The target is a volume per atom of 10.03 Å³ for MoC (WC type). A deviation of up to 0.02 Å³ is acceptable. We change the pressure and calculate with PBEsol in ABINIT 10.8.3. Keep in mind that only a few settings are available. They are 0, 5, 10, 15 and 20 GPa.

The first run is at 15 GPa. It gives 9.80 Å³.

The current value is too low. Here the physics helps, since pressure lowers the volume per atom. The next setting is therefore 5 GPa. It gives 10.04 Å³.

This result is within the tolerance. No more runs are needed.

For a finer answer, interpolate between the runs. This gives about 5.42 GPa for exactly 10.03 Å³.